Finding the strain along [001] under uniaxial stress at which Al4SbP3 (P-43m) reaches a target volume per atom

For Al4SbP3 (P-43m), the aim is to find the strain along [001] under uniaxial stress at which the volume per atom comes to 22.042 Å³, within 0.009 Å³, using GFN1-xTB calculations in tblite. Only the settings -1, 0, +1 and +2 % were available for the runs.

First, 0 % is tried, giving 22.099 Å³.

It is known that stretching a crystal usually gives it more volume. With the present value too high, the next run therefore uses −1 %, which yields 22.041 Å³.

The tolerance is satisfied at this point, which concludes the search.